At which biaxial strain in the (001) plane does the Fermi velocity of NbC (rock salt) reach 8.213 ×10⁵ m/s, within 0.020 ×10⁵ m/s? Calculations with r2SCAN in the unnamed plane-wave code answer this. The available settings are 0, +1, +2 and +3 %. No others can be used.

First, a run at 0 %. It gives 8.495 ×10⁵ m/s. The search started from an extreme setting. That run gave a value that was too high. All remaining settings therefore lie on one side. The next choice was +2 %, which gave 8.199 ×10⁵ m/s.

This matches the target within the tolerance, so the search ends after two runs. Between the runs, the value should equal 8.213 ×10⁵ m/s at about +1.91 %.